# Finding the biaxial strain in the (0001) plane that gives Al2SeS (P-6m2) a target in-plane stress

At what biaxial strain in the (0001) plane does Al2SeS (P-6m2) reach an in-plane stress of 0.910 GPa, to within 0.200 GPa? Calculations with PBE+D3(BJ) in VASP 6.6.1 can settle this. For this one, runs can be done at -1.6, -0.8, +0.8 and +1.6 % and nowhere in between.

I started at -1.6 %, which gives -2.125 GPa. At this point the result is too low. The physics helps here: more stretching needs more tensile stress. So -0.8 % is the sensible next step, and it returns -1.030 GPa. Fitting a straight line to the last two runs suggests +0.62 %. The closest setting on offer is +0.8 %, and the result is 0.971 GPa. That meets the target within the tolerance, and the search ends here.